# Choosing among crystals of two elements by their minimum direct gaps

Among 10 crystals of two elements, we look for one with a minimum direct gap within 0.200 eV of 0.990 eV. Calculations with mBJ in VASP are run for one candidate at a time. The geometry of each crystal was taken from a previous relaxation with PBEsol.

For all candidates, the mean atomic mass is known in advance:

```
candidate,mean atomic mass (u)
BeTe (zinc blende),68.31
ZnS (P3m1),48.72
SiO2 (P6_322),20.03
Si9Ge (Imm2),32.54
PtS (P4_2/mmc),113.57
SiO2 (rutile),20.03
ZrO2 (rutile),41.07
HfO2 (fluorite),70.16
CoF2 (rutile),32.31
CdS (wurtzite),72.23
```

The choice is guided by earlier results for crystals of two elements, in which a higher mean atomic mass mostly comes with a smaller minimum direct gap.

Our first choice is SiO2 (rutile), and its minimum direct gap is 6.837 eV. Since the value is too high, we choose CdS, whose mean atomic mass is higher, at 72.23 u. Its result is 2.742 eV. To bring the value down, we pick a crystal whose mean atomic mass is higher: PtS, at 113.57 u. The result is 0.889 eV. This crystal meets the target of 0.990 eV within the tolerance, so it is the one we wanted.